## Tuning the volume per atom of Ba2SrTi3O9 (P4mm) through the biaxial strain in the (001) plane

At which biaxial strain in the (001) plane does Ba2SrTi3O9 (P4mm) reach a volume per atom of 12.53 Å³, within 0.01 Å³? This is answered with PET-MAD-S 1.6 calculations in UPET. Only the settings -0.8, 0, +0.8 and +1.6 % are available for calculation.

A first calculation at 0 % gives 12.60 Å³. The search has so far given a value that is too high. We used the fact that stretching a crystal usually gives it more volume to choose the next setting. That setting is -0.8 %. The result is 12.53 Å³. This result matches the target of 12.53 Å³ within the tolerance. The search ends here, after two runs.